This search looks among 12 crystals that contain indium for a band gap of 0.85 eV within 0.07 eV. Each candidate is calculated in turn with PBEsol in Elk 10.4.9. The crystal structures used here had been relaxed beforehand with LDA.

The table gives the known mean atomic mass of every candidate.

```
candidate,structure,mean atomic mass (u)
ScInN2,R-3m,46.9
InSi,zinc blende,71.5
InAlN2,R-3m,42.5
GaInSb2,P3m1,107.0
InN,rock salt,64.4
GaIn2As3,I-4m2,87.4
Al2InP3,I-4m2,43.6
Y3InN4,R-3m,54.7
ScInN2,C2/m,46.9
YScInN3,P3m1,48.5
TiInN2,P4/mmm,47.7
In2CO,P-6m2,64.4
```

Guiding the choice is a rule from earlier results for crystals that contain indium: as mean atomic mass rises, band gap mostly falls.

Starting with Al2InP3, the calculation gives 1.43 eV.

Too high. Next is Y3InN4, whose mean atomic mass of 54.7 u is higher, with a result of 0.83 eV.

This crystal is the one that was looked for, and the search ends here.